The question for Ta2WC3 (C2/m) is at which strain along [010] under uniaxial stress its transverse strain reaches -0.733 %, within 0.080 %. We are answering it with PET-OMAD-S calculations in UPET. We can carry out the calculations at -2.4, -1.2, +1.2 and +2.4 %, and at no other settings.

Starting from -1.2 %, we get 0.386 %. So far the result is too high. Since a crystal that is stretched in one direction usually shrinks across it, we moved to +1.2 % next, and that gave -0.394 %.

Following a straight line through the last two runs, the target should be near +2.2 %. At +2.4 %, the nearest setting available, we get -0.776 %. With that inside the tolerance, we can stop. The search used three runs altogether.